### Volume per atom screening across crystals of space group I4/mmm

Which of these 10 crystals of space group I4/mmm reaches a volume per atom of 17.204 Å³, to within 0.800 Å³? Candidates were calculated one by one, r2SCAN in the unnamed code.

Candidates with their known mean atomic mass:

| candidate | mean atomic mass (u) |
|---|---|
| Ti3Ru2 | 69 |
| CuPb2H6 | 54 |
| TaAl3 | 65 |
| K2Na3Br5 | 55 |
| AlCu5Hg2 | 93 |
| Ba3Sn2Te7 | 129 |
| Sr2SiO4 | 38 |
| Ti3MoC4 | 36 |
| InCo4Sn2Sb | 89 |
| Ag3Au | 130 |

Earlier results for crystals of space group I4/mmm show that those with a higher mean atomic mass mostly have a larger volume per atom. That guides the choice here.

Sr2SiO4 first: 12.000 Å³.

The result is too low. CuPb2H6, whose mean atomic mass is 54 u and so higher, gives 10.943 Å³.

CuPb2H6 goes the wrong way relative to the trend. Mean atomic mass alone does not decide the outcome. Since the value is too low, a higher mean atomic mass is needed. Ti3Ru2, with 69 u, gives 14.816 Å³.

A linear estimate through the last two runs gives about 78 u in mean atomic mass. The closest candidate not yet run is InCo4Sn2Sb, at 89 u. It gives 17.018 Å³.

This crystal meets the target within the tolerance. Total: four runs.